# Which biaxial strain in the (010) plane gives Ge4Te3S (Pm) the volume per atom we want?

The task is to find the biaxial strain in the (010) plane at which Ge4Te3S (Pm) has a volume per atom of 27.267 Å³, within 0.090 Å³. I use r2SCAN+rVV10 in VASP 6.6.1 for the calculations. For this exercise, runs are possible at 0, +1.5, +3 and +4.5 % only.

Starting at +1.5 %, I obtain 26.641 Å³. With the value too low, I look at what we know: stretching a crystal usually gives it more volume. This points me to +3 %, and that run gives 27.246 Å³. Close enough: the search finishes here, after two runs in total.